Search among 10 crystals of four elements for a formation energy of −1.7566 eV/atom, tolerance 0.0800 eV/atom. Each candidate run separately with PBEsol in GPAW.

Table of candidates with their known mean atomic mass:

\begin{tabular}{lrr}
\hline
candidate & structure & mean atomic mass (u) \\
\hline
RbMg2AsSe & I-4m2 & 57.59 \\
AuBiSeS & R3m & 129.25 \\
Sr3FeIrO6 & R-3c & 55.17 \\
ZrGePbO6 & P2 & 51.89 \\
AuPdSn4Sb4 & C222 & 126.53 \\
ZnPbPF & P4/nmm & 80.64 \\
HfTa2Nb3C6 & Cm & 74.26 \\
LaFe2BiO6 & R32 & 55.56 \\
Y2VAsO8 & I-4m2 & 35.97 \\
Pb4TeSe2S & C2/m & 143.30 \\
\hline
\end{tabular}

We pick using a trend seen before in crystals of four elements. Those with a higher mean atomic mass mostly have a higher formation energy. The trend is not assumed beyond crystals of four elements.

First calculation, ZnPbPF: −0.9024 eV/atom. Over target, so lower mean atomic mass next. Candidate ZrGePbO6, mean atomic mass 51.89 u. Result: −1.7537 eV/atom. This crystal is the one we wanted. Search done after two runs.